Calculations with SevenNet-0 in SevenNet are used to find the share of Zr replaced by Hf at which ZrAl3 (I4/mmm) has a volume per atom of 17.435 Å³, to within 0.010 Å³. Calculations are available for 0, 25, 50, 75 and 100 % only.

A first run at 100 % gives 17.191 Å³. A value that is too low was obtained in the first run, which used the extreme setting. Only one side is therefore left, and 75 % is run next, giving 17.259 Å³. A straight line through the last two runs reaches the target at about 10 %. The nearest available setting, 0 %, gives 17.481 Å³. From the last two runs, a straight line suggests about 16 %. The closest setting available is 25 %, which yields 17.408 Å³. No available setting gives a value within the tolerance. The target of 17.435 Å³ lies between the results for 0 % and 25 %, which are neighbours. Of these, 25 % is closer, at 17.408 Å³, and a linear estimate places the target at about 16 %.